The question is which of 13 crystals that contain nitrogen has a Young's modulus of 99 GPa, within 20 GPa. It is answered by calculating the Young's modulus of the candidates one by one, with PET-OMat-S in UPET.

The table below gives the formation energy for each candidate, as obtained in earlier calculations.

| candidate | structure | formation energy (eV/atom) |
|---|---|---|
| ScGaIn3N5 | R3m | −0.3673 |
| Si5GeP2N6 | Pm | −0.5994 |
| Al4GaIn7N12 | P3m1 | −0.4039 |
| In6PN5 | Cm | 0.0623 |
| TiCrWN3 | P-3m1 | −0.7172 |
| Hf2AlN | P6_3/mmc | −1.1093 |
| W3Mo5N8 | P-3m1 | −0.4204 |
| GaCo3N | Pm-3m | −0.1664 |
| ZrHfMo4N6 | R3 | −0.7885 |
| Al4In2P5N | Cm | −0.4222 |
| NbVN2 | Fdd2 | −1.1287 |
| AlGaIn6N8 | P3m1 | −0.2003 |
| FeN | zinc blende | −0.2103 |

Among crystals that contain nitrogen, a higher formation energy has mostly been found together with a lower Young's modulus in earlier results. The search is guided by this rule.

First, W3Mo5N8 is calculated, and a value of 518 GPa is found. A higher formation energy should bring the value down, so In6PN5 is chosen, with 0.0623 eV/atom. Its result is 115 GPa. This result lies within the tolerance, and the search among the crystals is stopped here after two runs.